We ask at which pressure the lattice parameter a of MgZnO2 (P-6m2) reaches 3.480 Å within 0.002 Å, and answer this with rigid-ion Morse calculations in LAMMPS 22 Jul 2025. We compute this quantity only at 0, 1.5, 3 and 4.5 GPa.

We start at 4.5 GPa and obtain 3.447 Å. The value so far is too low. Since pressure usually shortens the lattice parameters, the next run uses 1.5 GPa, which gives 3.468 Å. From a linear estimate, the target lies at about -0.2 GPa. The nearest setting we can use is 0 GPa, and it yields 3.480 Å. With this value inside the tolerance around the target of 3.480 Å, the search concludes.

We summarize all of these runs below, in the order in which they were made.

| pressure (GPa) | a (Å) |
|---|---|
| 4.5 | 3.447 |
| 1.5 | 3.468 |
| 0 | 3.480 |